This search looks for the biaxial strain in the (001) plane that brings the band gap of BP (zinc blende) to 0.887 eV, within 0.030 eV, using PBE in the unnamed plane-wave code. The settings open to us are limited to 0, +0.75, +1.5 and +2.25 %.

At 0 % the result is 1.250 eV. First run at an end of the range: too high. Remaining settings all lie on one side, and +1.5 % is next, with 0.968 eV.

Following a straight line through the last two runs, about +1.93 % should hit the target. At +2.25 %, the nearest setting available, the result is 0.832 eV. Search ends without a match. 0.887 eV lies between the results of the neighbours +1.5 % and +2.25 %, yet both miss the tolerance. +2.25 % comes closest at 0.832 eV, and linear interpolation puts the target near +1.95 %.